The static permittivity of Ba2ZrSnO6 (Fm-3m) as a function of pressure

This brief looks for the pressure at which Ba2ZrSnO6 (Fm-3m) has a static permittivity of 25.9, to within 0.2. The calculations use PBEsol and are run with the unnamed plane-wave code. For reference, the available settings are 0, 1.5, 3 and 4.5 GPa, and no others.

We begin at 0 GPa, which gives 28.6. A value above the target at the outermost setting leaves settings on one side only. The next, 3 GPa, yields 26.4. The last step went the right way but not far enough, so the next run is at 4.5 GPa, further on. It gives 25.6. The search stops here with no setting found. The target of 25.9 falls between the results for the neighbouring settings 3 GPa and 4.5 GPa, but both miss the tolerance. The closest result is 25.6, for 4.5 GPa. Between them, a straight line reaches the target at about 3.9 GPa.